## Screening crystals that contain molybdenum for a chosen value of the Debye temperature

Calculations with PET-MAD-S 1.6 in UPET 0.3.1 are used, one candidate at a time, to find which of 11 crystals that contain molybdenum has a Debye temperature of 506.05 K to within 20.00 K. For all candidates, the known mean atomic mass is given in the following table.

| candidate | structure | mean atomic mass (u) |
|---|---|---|
| WMo2N3 | P6_3/mmc | 69.6 |
| VMo3 | Immm | 84.7 |
| Mo2P3F3 | Cmmm | 42.7 |
| HfMoSi | P3m1 | 100.8 |
| Ta4NbMoC6 | Cm | 82.1 |
| TiNb2MoN4 | P-6m2 | 48.2 |
| Nb2Mo3 | I4/mmm | 94.7 |
| Zr2WMo3N6 | Cm | 61.5 |
| ZrTi2MoC4 | P2/m | 41.4 |
| W2MoS9 | Cmmm | 62.7 |
| TiTaMo4 | Cmmm | 102.1 |

As earlier results for crystals that contain molybdenum show, those with a higher mean atomic mass tend to have a lower Debye temperature, which serves as a guide in choosing candidates.

A first calculation for TiNb2MoN4 yields 767.46 K.

With the value too high, VMo3 follows, having a higher mean atomic mass of 84.7 u. It gives 422.63 K.

Linear estimation from the last two results gives a mean atomic mass of about 75.9 u. Of the remaining crystals, Ta4NbMoC6, at 82.1 u, lies nearest, and it yields 496.74 K.

Here the tolerance is met, and this crystal is the one that was looked for.